Which pressure gives V2Zn2O7 (C2/m) a band gap of 1.941 eV, within 0.020 eV? Calculations with PBE in VASP settle this. The workflow accepts only 0, 1.5, 3 and 6 GPa as settings, so the answer has to come from this list.

The first run, at 0 GPa, gives 2.232 eV. Our first run sits at an extreme setting, and its value comes out too high. Only settings on one side remain, so we try 1.5 GPa next, which gives 2.096 eV. The linear estimate from the last two runs points to about 3.2 GPa, so we run the nearest setting, 3 GPa, and get 1.993 eV. The direction is right but the step falls short. A run at 6 GPa gives 1.928 eV. The result falls within the tolerance, and we stop after four runs.